Among 9 crystals that contain oxygen, one with a band gap of 2.150 eV (tolerance 0.090 eV) is sought. Candidates are calculated one after the other with PBE in CP2K. The following table lists the formation energy of each candidate, taken from earlier calculations.

| candidate | structure | formation energy (eV/atom) |
|---|---|---|
| HfTiRu2O8 | P2/m | −2.04 |
| La4Zr3O12 | R-3 | −3.42 |
| Rh2O3 | R-3c | −0.65 |
| Ca2TiSnO6 | Amm2 | −2.52 |
| La2CoSnO6 | Fm-3m | −2.07 |
| VBi2SbO8 | P-1 | −1.44 |
| NaLaSeO | R3m | −2.09 |
| CaTiCuO4 | I4mm | −2.07 |
| Mg2VInO6 | Cc | −2.12 |

The choice of candidates is guided by earlier results for crystals that contain oxygen, in which a higher formation energy mostly came with a smaller band gap.

We start with Rh2O3, which gives 0.546 eV.

This is too low, so a crystal with a lower formation energy is next: VBi2SbO8, whose formation energy is −1.44 eV/atom. It gives 1.213 eV.

A straight line through the last two results places the target at a formation energy of about −2.55 eV/atom. The closest remaining candidate is Ca2TiSnO6 (−2.52 eV/atom), which gives 2.257 eV.

From a linear estimate through the last two results, the target lies near a formation energy of −2.41 eV/atom. The closest remaining candidate is Mg2VInO6, at −2.12 eV/atom, which gives 2.170 eV.

This crystal therefore meets the requirement, which completes the search.